### Screening crystals of space group C2/m for a chosen band gap

We now ask which of 15 crystals of space group C2/m has a band gap of 1.069 eV, within 0.100 eV, calculating the band gap for one candidate at a time with r2SCAN in VASP 6.6.1. The geometries entering these calculations come from a prior relaxation with LDA. As a guide, the following table gives the known mean atomic mass of each candidate.

| candidate | mean atomic mass (u) |
|---|---|
| Si5Ge | 35.51 |
| ZrTi3O8 | 30.23 |
| TiO | 31.93 |
| W3Mo2 | 148.68 |
| La2Sc2InN5 | 55.26 |
| SnC3O8 | 23.56 |
| Y6ScInN8 | 50.33 |
| W6C5 | 105.74 |
| YSc5N6 | 33.14 |
| TiO2 | 26.62 |
| Y2Sc2InN5 | 45.26 |
| Zr2CN | 52.12 |
| Nb6C5 | 56.14 |
| HfTi5N6 | 41.82 |
| MgSn2O4 | 46.53 |

Our choice is guided by earlier results for crystals of space group C2/m, in which a higher mean atomic mass mostly went along with a smaller band gap.

Beginning with YSc5N6, we find a band gap of 0.280 eV. To raise the result, a candidate with a lower mean atomic mass is selected: SnC3O8 (23.56 u), giving 1.089 eV. Since this is within the tolerance of the target, this crystal is the one we were looking for.